Candidate crystals that contain zinc for a prescribed formation energy

Among 10 crystals that contain zinc, the aim is to find one with a formation energy of -1.45 eV/atom, within 0.08 eV/atom. The formation energy is calculated with MACE-MPA-0 in MACE 0.3.16, one candidate at a time.

Earlier calculations give the mean nearest-neighbour distance of each candidate. The values are listed below.

```
candidate          mean nearest-neighbour distance (Å)
Mg2ZnHg3O6 (C2/m)                                2.044
ZnSnO2 (C2/m)                                    2.131
Zn2GaAgO4 (P2/m)                                 2.032
TiZn2SiO6 (R3)                                   1.868
ZnNi2PdSb4 (P2/m)                                2.640
Zn2Hg2PbS5 (Imm2)                                2.466
TaZn2SbAs4 (Pmm2)                                2.516
ZnPbSe2 (R-3m)                                   2.814
MgZnO2 (Imma)                                    2.136
Zn8Ag7Au (Pm-3m)                                 2.751
```

Earlier work on crystals that contain zinc links the mean nearest-neighbour distance to the formation energy. Where the mean nearest-neighbour distance is larger, the formation energy is mostly higher as well. This guides the selection. The search starts with TaZn2SbAs4, which gives 0.00 eV/atom. The target lies below this value. The next crystal should have a smaller mean nearest-neighbour distance, and TiZn2SiO6, at 1.868 Å, is chosen. Its result is -2.34 eV/atom. The last two results define a straight line that meets the target at a mean nearest-neighbour distance near 2.114 Å. The candidate ZnSnO2, with 2.131 Å, comes closest. The calculation gives -1.19 eV/atom. A linear estimate from the last two results places the target near a mean nearest-neighbour distance of 2.072 Å. The closest remaining candidate is Mg2ZnHg3O6, at 2.044 Å. Its result is -1.40 eV/atom. This crystal meets the target of -1.45 eV/atom within the tolerance. Four runs were needed in total.